Among 9 crystals that contain germanium, a crystal with a minimum direct gap of 2.72 eV is sought, with a tolerance of 0.10 eV. Each candidate is calculated in turn, using rev-vdW-DF2 in Quantum ESPRESSO 7.5.

For each candidate, the mean nearest-neighbour distance is available from earlier calculations. The table that follows gives these values.

| candidate | structure | mean nearest-neighbour distance (Å) |
|---|---|---|
| Ge2Bi2Te5 | P-3m1 | 3.0311 |
| GeSnS2 | Pmn2_1 | 2.5564 |
| Ge2SbSe2I3 | Cmcm | 2.8464 |
| MgHf2GeO6 | R3 | 2.0668 |
| GeF2 | Pnma | 1.9021 |
| GeBiSbTe4 | P2_1/m | 2.9886 |
| GeBr4 | P2_1/c | 2.3018 |
| Ge8Te2Se3S3 | Pm | 2.5371 |
| Ge3SnAsS2Cl | Pm | 2.5010 |

For crystals that contain germanium, earlier results link mean nearest-neighbour distance and minimum direct gap. Those with a larger mean nearest-neighbour distance mostly have a smaller minimum direct gap. This relation guides the choice. The first candidate is MgHf2GeO6. Its minimum direct gap comes out as 3.05 eV. Since the result is too high, GeBr4 is chosen next for its larger mean nearest-neighbour distance of 2.3018 Å. It yields 2.70 eV. This value is within the tolerance. The search thus ends after two runs with this crystal.